Which of 11 sheets that contain carbon has a density of states near the Fermi level of 0.18 states/eV per atom, within 0.01 states/eV per atom? I calculate the density of states near the Fermi level one candidate at a time with rev-vdW-DF2 in VASP. Earlier calculations give the mean nearest-neighbour distance of each candidate:

| candidate | form | mean nearest-neighbour distance (Å) |
|---|---|---|
| Si2SnC3 | single layer | 1.8368 |
| GePbTeC | 2 layers | 2.2895 |
| SiPb3C2 | 2 layers | 2.2612 |
| VInGeC | single layer | 2.3214 |
| Nb2CS2 | 2 layers | 2.3373 |
| Si4SnPbC4 | 2 layers | 2.0291 |
| B2TeC | turned 180°, B over B | 1.8009 |
| Ge2C3 | single layer | 1.8056 |
| SiSnPbC | 2 layers | 2.2122 |
| LiC12 | 2 layers | 1.5010 |
| Si3SnPbC3 | single layer | 2.0620 |

Within sheets that contain carbon, earlier results link a larger mean nearest-neighbour distance to a higher density of states near the Fermi level in most cases. I let this steer the search. I start with Nb2CS2, which gives 0.32 states/eV per atom. Above the target, so the next candidate should have a smaller mean nearest-neighbour distance. Si4SnPbC4, at 2.0291 Å, gives 0.16 states/eV per atom. A linear estimate places the target at about 2.0676 Å in mean nearest-neighbour distance. Among the remaining crystals, Si3SnPbC3 (2.0620 Å) is nearest. Its result is 0.23 states/eV per atom. After three runs, I find no untried candidate with a mean nearest-neighbour distance between 2.0291 Å and 2.0620 Å, which is the range where the results so far and the search rule place the wanted crystal. The closest result was that of Si4SnPbC4, at 0.16 states/eV per atom.